Share of Pb replaced by Ag required for a given volume per atom of Pb (bcc)

Target: volume per atom of Pb (bcc) equal to 18.08 Å³ ± 0.70 Å³, varying the share of Pb replaced by Ag. Method: PBE, run in GPAW. Only the settings 0, 25, 50, 75 and 100 % can be computed.

The search begins at 50 %, where the value obtained is 24.48 Å³.

The value exceeds the target, and the direction of the dependence is not yet known. A second run at 75 % gives 20.75 Å³.

Assuming a straight line through the last two results, the target lies near 93 %. The run is made at the closest available setting, 100 %, and gives 17.94 Å³.

With this result the target of 18.08 Å³ is reached within the tolerance, and the search stops.